To find which of 13 crystals that contain nickel reaches a maximum atomic spin moment of 6.9 μB within 0.1 μB, the candidates are calculated in turn with PBEsol in VASP. Previous calculations have determined the mean nearest-neighbour distance of each candidate. These values are collected in the table below.

| candidate | mean nearest-neighbour distance (Å) |
|---|---|
| FeCo2Ni5 (Pm) | 2.44 |
| VNiPt (P4/nmm) | 2.39 |
| Mn3CoNi8 (Pmmm) | 2.46 |
| ZnNiO2 (Cm) | 1.93 |
| Fe3Co2Ni (P2/m) | 2.42 |
| Co2NiAg (R3m) | 2.45 |
| GdMg2Ni9 (R-3m) | 2.48 |
| V6NiGe (Pm-3) | 2.36 |
| LaInNi2O6 (R3) | 1.99 |
| Fe4Co3Ni (Pmm2) | 2.45 |
| Fe2CoNi (Pmmm) | 2.47 |
| Fe3Co4Ni (P-6m2) | 2.46 |
| AlCoNi (half-Heusler) | 2.35 |

In earlier results for crystals that contain nickel, the maximum atomic spin moment mostly rises with the mean nearest-neighbour distance, so that a larger mean nearest-neighbour distance goes with a larger maximum atomic spin moment. The candidates are chosen accordingly.

The first crystal to be calculated is FeCo2Ni5, and the result is 2.6 μB. Because the value is too low, the search turns to GdMg2Ni9, which has a larger mean nearest-neighbour distance (2.48 Å). The calculation gives 6.8 μB. The search is complete after two runs, because this crystal matches the target within the tolerance.